The search looks for the thickness of a film with (001) faces that brings the band gap of GeO2 (P4_12_12) to 1.931 eV within 0.005 eV, using PW91 calculations in VASP. Before these calculations, each structure was relaxed with PBE. Only the settings 5.5, 7.3, 9.1 and 11 Å are available for runs.

A first run at 5.5 Å yields 1.962 eV.

The first run was made at an end of the range, and its value exceeds the target. This leaves settings on one side only, and 7.3 Å, run next, gives 1.934 eV.

The tolerance is met, which completes the search after two runs.